**Tuning the lattice parameter a of In2O3 (R-3c) by share of In replaced by Ti**

This search determines the share of In replaced by Ti that brings the lattice parameter a of In2O3 (R-3c) to 5.389 Å, within 0.030 Å. Calculations use MACE-MPA-0 and are performed in MACE 0.3.16. Runs are available only at the following settings: 0, 25, 50, 75 and 100 %.

Starting at 0 %, the result is 5.560 Å. The first run used a setting at one end of the available range and gave a value above the target. Only settings on one side remain. The next run uses 25 % and gives 5.474 Å. Assuming a linear dependence between the last two runs gives 50 %. The closest setting available, 50 %, yields 5.406 Å. The search is terminated: the tolerance is satisfied after three runs.